Which of 11 crystals of space group P4/mmm has an entropy at 298 K of 29 J/(K·mol of atoms), within 1 J/(K·mol of atoms)? The entropy at 298 K is calculated for one candidate at a time with PET-OMAD-S in UPET. Earlier calculations give the volume per atom for every candidate, as the following table shows.

\begin{tabular}{lr}
\hline
candidate & volume per atom (Å³) \\
\hline
Sc2SeS & 18.347 \\
Ba2SeS & 33.639 \\
CaPbTe2 & 32.496 \\
Hg2Pd & 21.568 \\
LaYSe2 & 25.185 \\
La2PSe & 27.131 \\
Ag2BrCl & 21.562 \\
TiRu2Si & 13.070 \\
Y2SeS & 21.665 \\
Al2CuIr & 13.135 \\
TiTaCN & 10.213 \\
\hline
\end{tabular}

Earlier results for crystals of space group P4/mmm show that those with a larger volume per atom mostly have a higher entropy at 298 K. This guides the choice of the next candidate.

Starting with TiTaCN, the calculated entropy at 298 K is 19 J/(K·mol of atoms). The value is too low, so the search turns to a larger volume per atom: Sc2SeS, at 18.347 Å³, gives 29 J/(K·mol of atoms). The deviation is within the tolerance. The crystal sought has therefore been found after two runs.